The shear strain between [001] and [110] at which NbRu2Mo (I4/mmm) reaches the wanted Fermi velocity

In this part we want to find the shear strain between [001] and [110] at which the Fermi velocity of NbRu2Mo (I4/mmm) reaches 4.37 ×10⁵ m/s, within 0.02 ×10⁵ m/s. To answer this we ran calculations with PBE in SIESTA. Only the settings 0, +1.8, +3.6 and +5.4 % were possible for the runs.

At 0 %, the result is 4.56 ×10⁵ m/s. The value from the first run, at the extreme setting, was too high. With only one direction left to go, we moved on to +1.8 %. This run gave 4.51 ×10⁵ m/s. A linear estimate based on the last two runs gives about +6.8 %. We ran +5.4 %, as close to that as possible, and obtained 4.31 ×10⁵ m/s. Drawing a straight line through the last two results puts the target near +4.3 %, so we ran the closest available setting, +3.6 %, and got 4.42 ×10⁵ m/s. The target of 4.37 ×10⁵ m/s lies between the results for +3.6 % and +5.4 %, which are neighbouring settings, but neither result is within the tolerance. The closest one is +3.6 % with 4.42 ×10⁵ m/s. A straight line between the two results would reach the target at about +4.4 %.

All of the runs described so far are summarised in the table below, in the order in which they were made.

| strain (%) | mean Fermi velocity (×10⁵ m/s) |
|---|---|
| 0 | 4.56 |
| 1.8 | 4.51 |
| 5.4 | 4.31 |
| 3.6 | 4.42 |